**Finding a target bulk modulus among crystals that contain boron**

We search 10 crystals that contain boron for a bulk modulus of 192.0 GPa, within 7.0 GPa, calculating one candidate at a time with PET-OMAD-S in UPET. The next table collects the mean nearest-neighbour distance for each candidate, as found in earlier calculations.

| candidate | structure | mean nearest-neighbour distance (Å) |
|---|---|---|
| B3P2N | Imm2 | 1.71 |
| B5Sb2P3 | R3m | 2.00 |
| Sc2TiB6 | R-3m | 1.99 |
| B5P3N2 | Imm2 | 1.71 |
| Hf3NbB8 | P6/mmm | 2.02 |
| In4B2Sb3P3 | P3m1 | 2.38 |
| Ta2AlB6 | R-3m | 1.96 |
| Al6GaBSb8 | P-42m | 2.55 |
| LuRh3B | Pm-3m | 2.23 |
| AlMoB | Cmcm | 2.15 |

Earlier results for crystals that contain boron show that those with a larger mean nearest-neighbour distance mostly have a lower bulk modulus. We use this to guide the choice. The first candidate is In4B2Sb3P3. It gives 65.1 GPa. Too low. A smaller mean nearest-neighbour distance should help, so we try Ta2AlB6 (1.96 Å) and get 239.3 GPa. We fit a straight line to the last two results and read off a mean nearest-neighbour distance of about 2.07 Å. Next is Hf3NbB8, whose mean nearest-neighbour distance of 2.02 Å is closest. It gives 230.2 GPa. A straight line through the last two results puts the target at a mean nearest-neighbour distance of about 2.27 Å. Of the candidates left, LuRh3B comes nearest (2.23 Å), and it gives 187.4 GPa. This is the crystal we are looking for, so the search stops here.